# Picking one of the crystals that contain zinc by its bulk modulus

We have 12 crystals that contain zinc to choose from. We want one with a bulk modulus of 21.80 GPa, give or take 4.00 GPa. Each candidate is calculated in turn with SevenNet-0 in SevenNet 0.13.0. Here is the formation energy of each candidate, as found in earlier calculations.

| candidate | structure | formation energy (eV/atom) |
|---|---|---|
| ZnCd2TeSe2 | Imm2 | -0.5851 |
| ZnCd3Te3Se | R3m | -0.5163 |
| ZnPdO2 | Pmna | -0.8628 |
| Sr2Mn2ZnSn3 | I4mm | -0.1323 |
| ZnAg2GeSe2S2 | Fmm2 | -0.3466 |
| Zn2TeSe | P4/mmm | -0.2850 |
| CsKZnS2O6 | R3m | -1.5573 |
| MgZn2Cd2O5 | Cm | -1.5150 |
| Na2Zn | I4/mcm | 0.0230 |
| MgZn3Cd2O6 | C222 | -1.4991 |
| Sc2ZnO4 | spinel | -2.9419 |
| Zn2Be2SeS3 | P3m1 | -0.8407 |

Among crystals that contain zinc, a higher formation energy mostly goes with a lower bulk modulus, according to earlier results. That helps us pick the next candidate.

We begin with CsKZnS2O6 and get 37.45 GPa. That is too high. So next we pick a crystal with a higher formation energy: MgZn3Cd2O6, at -1.4991 eV/atom. It gives 114.56 GPa. This is further from the target than before, even though MgZn3Cd2O6 was chosen by the rule of thumb. Clearly the formation energy is not the only thing that matters. We keep going. We are above the target. So we look for a higher formation energy. Na2Zn, at 0.0230 eV/atom, gives 19.75 GPa. It meets the target within the tolerance. We have found our crystal.